Locating a wanted volume per atom among crystals that contain niobium

This section searches 10 crystals that contain niobium for one whose volume per atom is 29.5 Å³, within 0.6 Å³. Each candidate is calculated in turn with PBE in the unnamed plane-wave code.

The following table lists the candidates and their mean atomic masses, which are already known.

| candidate | mean atomic mass (u) |
|---|---|
| Nb2PtSe5 (P3m1) | 97.0 |
| Sc4Nb3C (P-43m) | 58.8 |
| NbW2 (I4/mmm) | 153.5 |
| Nb3Sn (Pm-3n) | 99.4 |
| Cs3Nb (Cu3Au type) | 122.9 |
| NbP (wurtzite) | 61.9 |
| NbPbI (P6_3/mmc) | 142.3 |
| HfNb2O5 (Cmcm) | 55.5 |
| Nb3W (ReO3 type) | 115.6 |
| Nb3Si2O (P6_3/mmc) | 58.5 |

In earlier results for crystals that contain niobium, a larger volume per atom is mostly found together with a higher mean atomic mass. This helps in picking the next candidate.

The search starts with Nb3Sn, which gives a volume per atom of 18.8 Å³. The result is too low. Turning to a higher mean atomic mass, the next candidate is Cs3Nb (122.9 u), which gives 56.2 Å³. The result lies above the target. The next candidate therefore has a lower mean atomic mass: Nb3W, at 115.6 u, which gives 29.7 Å³. This matches the target of 29.5 Å³, so the search stops with this crystal.